Share of Ga replaced by Al and the density of Ga3InO6 (Cm)

The target was a density of 5.46 g/cm³, within 0.07 g/cm³, for Ga3InO6 (Cm), to be reached by choosing the share of Ga replaced by Al. The calculations were done with MACE-MPA-0 in MACE 0.3.16. Only 0, 33.3, 66.7 and 100 % were available as settings for the runs.

At 0 %, the first result was 5.87 g/cm³. Because the first run had already used an extreme setting and its value was too high, the search could only move in one direction. The next run used 33.3 %, which gave 5.47 g/cm³. This met the target within the tolerance. In all, two runs were made.